We want a crystal with a minimum direct gap of 2.75 eV, to within 0.10 eV, from a list of 11 crystals that contain germanium. The calculations, with PBE in ABINIT 10.8.3, go one candidate at a time.

The starting point is the formation energy of each candidate, which earlier calculations have already supplied:

| candidate | formation energy (eV/atom) |
|---|---|
| GeC4 (R3m) | 0.806 |
| SiGe (wurtzite) | 0.040 |
| Si4Ge5Sn (Imm2) | 0.049 |
| Mg4SiGeO8 (P3m1) | −2.495 |
| SiGe (R-3m) | 0.019 |
| SiGeO4 (Pmma) | −2.109 |
| GeSnO4 (Cc) | −1.408 |
| CaMgGe2O6 (R-3) | −2.168 |
| Si4GeSnN8 (Pm) | −0.606 |
| Zr2GeO6 (C2) | −2.642 |
| GeSn5N8 (Pm) | 0.305 |

Previous results for crystals that contain germanium point to a pattern. Those with a higher formation energy tend to have a smaller minimum direct gap, and this pattern steers the search.

The calculation for SiGe (wurtzite), the first candidate, gives 0.38 eV. This is too low, so the next candidate should have a lower formation energy: GeSnO4, with −1.408 eV/atom. It gives 2.70 eV. This result is within the tolerance, and so this crystal is the answer to the search.